Target: a mean nearest-neighbour distance of 2.2163 Å (within 0.0030 Å) for ZrHfN2 (P4/mmm). The biaxial strain in the (001) plane is varied and each setting is calculated with PBEsol in VASP. The entries for this crystal cover -3, -2, -1 and 0 % and no other settings.

Starting at 0 %, the run gives 2.2599 Å. The last result is too high. As stretching a crystal usually moves its atoms apart, the next candidate is -1 %, whose run gives 2.2394 Å. A linear estimate through the last two points gives about -2.1 %, so the next run is at -2 %. It yields 2.2168 Å. This is within the tolerance of the target, and the search ends after three runs.